Strain along [0001] under uniaxial stress required for a given density of ZnTe (wurtzite)

For ZnTe (wurtzite), the strain along [0001] under uniaxial stress is sought at which the density equals 5.77 g/cm³ within 0.01 g/cm³. All runs use PBEsol in Quantum ESPRESSO 7.5. Runs exist for -3, -2, -1 and 0 % only.

Starting at 0 % yields 5.74 g/cm³. At this point the value is too low. From physics, stretching a crystal usually lowers its density, so -1 % comes next, with a result of 5.77 g/cm³. Here the result is close enough to 5.77 g/cm³ to fall within the tolerance, which ends the search.